## Searching crystals of the CsCl type for a crystal of given effective hole mass

Goal: find, among 12 crystals of the CsCl type, one with an effective hole mass of 0.997 mₑ (±0.030 mₑ). Each candidate is calculated in turn with r2SCAN in VASP.

The band gap of every candidate is already known from previous calculations:

```
candidate  band gap (eV)
SrO                 3.24
TlCl                2.51
BaSe                1.67
CaSe                1.25
TlI                 2.07
KI                  4.04
TlF                 1.71
KBr                 4.77
RbI                 4.14
CsAu                1.31
SrSe                1.85
InI                 1.17
```

Earlier results for crystals of the CsCl type show that a larger band gap mostly goes with a larger effective hole mass, which guides the choice here.

1. Starting with TlI: 0.597 mₑ.
2. Too low. A larger band gap should help, so the next candidate is KI, with a band gap of 4.04 eV. It gives 0.852 mₑ.
3. Fell short. Next, KBr, whose band gap is larger at 4.77 eV, gives 1.116 mₑ.
4. Linear estimate: the target sits at a band gap near 4.44 eV. Of the remaining candidates, RbI (4.14 eV) is closest, giving 0.930 mₑ.

Short answer: no hit. If the results so far and the search rule hold, the wanted crystal should have its band gap between 4.14 eV and 4.77 eV, and the untried candidates all lie outside that range. Closest result: RbI with 0.930 mₑ.